**Worked exercise: finding the pressure that gives HfCl3 (P6_3/mcm) a chosen mean nearest-neighbour distance**

We want the pressure at which HfCl3 (P6_3/mcm) has a mean nearest-neighbour distance of 2.5098 Å. A deviation of up to 0.0006 Å is acceptable. The calculations use PBE+D3(BJ) in GPAW. Only the settings 0, 0.5, 1, 1.5 and 2 GPa are available for the calculations.

A first calculation at 0 GPa yields 2.5223 Å. The value so far is too high. We know that pressure usually brings the atoms closer together. This tells us which side to search. The next setting is 0.5 GPa, and it gives 2.5189 Å.

The linear estimate is 1.84 GPa. Of the available settings, 2 GPa is nearest. It yields 2.5095 Å. That is close enough to 2.5098 Å. No further run is needed.

All runs from this exercise are collected in the following table. The order is the order of calculation.

| pressure (GPa) | mean nearest-neighbour distance (Å) |
|---|---|
| 0 | 2.5223 |
| 0.5 | 2.5189 |
| 2 | 2.5095 |